**Maximum gap near the Fermi level among selenium-doped crystals that contain iodine**

Given 12 selenium-doped crystals that contain iodine, we look for one whose maximum gap near the Fermi level equals 1.830 eV within 0.100 eV, calculating candidates one by one with PBEsol in VASP.

From earlier calculations, the candidates have the following distance to the site's neighbours:

| candidate | crystal structure | defect | mean distance to neighbours (Å) |
|---|---|---|---|
| Ca3PI3 | I4_132 | Se-doped, cell of 28 atoms | 2.873 |
| LiCu3I4 | P-43m | Se-doped, cell of 32 atoms | 2.340 |
| CsI3 | Pnma | Se-doped, cell of 32 atoms | 2.758 |
| Cu4ICl3 | R3m | Se-doped, −1% biaxial strain in the (111) plane, cell of 32 atoms | 2.282 |
| AgI | wurtzite | Se-doped, cell of 36 atoms | 2.515 |
| NaI | rock salt | Se-doped, cell of 32 atoms | 3.054 |
| CaH12I2O6 | P321 | Se-doped, cell of 42 atoms | 2.404 |
| Sc2PICl2 | – | Se-doped, sheet, cell of 24 atoms | 2.633 |
| Cs2IBr | P4/mmm | Se-doped, cell of 32 atoms | 3.757 |
| RbKIBr | P4/mmm | Se-doped, cell of 32 atoms | 3.390 |
| CuI | zinc blende | Se-doped, cell of 32 atoms | 2.316 |
| CrH12IN4Cl2 | C2/m | Se-doped, cell of 40 atoms | 2.321 |

In earlier results for selenium-doped crystals that contain iodine, crystals with a larger distance to the site's neighbours mostly have a larger maximum gap near the Fermi level. This rule, which applies to selenium-doped crystals that contain iodine, directs the search. A first calculation, for Se-doped Cu4ICl3, yields a maximum gap near the Fermi level of 0.586 eV. The result is below target, so a larger distance to the site's neighbours is called for. Se-doped Ca3PI3 has 2.873 Å and comes out at 1.773 eV. The search therefore ends with this crystal.